Our goal here: a volume per atom of 17.076 Å³ for ZnAl6Hg (P4/mmm), within 0.010 Å³, by choosing the right biaxial strain in the (110) plane. All runs are done with PBEsol in VASP. The settings we are able to run are -2.4, -1.2, 0, +1.2 and +2.4 %, and no others.

The first run, at 0 %, gives 16.827 Å³. It helps to remember that stretching a crystal usually gives it more volume. Our value is too low, so +1.2 % is the next setting on the right side, and it gives 17.035 Å³. Still short of the target, though moving the right way. At +2.4 %, further along, the result is 17.106 Å³. Between +1.2 % and +2.4 % there is no further setting to try, and neither of them lands within the tolerance of the target. Of the two, +2.4 % comes closest with 17.106 Å³. If we draw a straight line between the results, 17.076 Å³ is reached at about +1.9 %.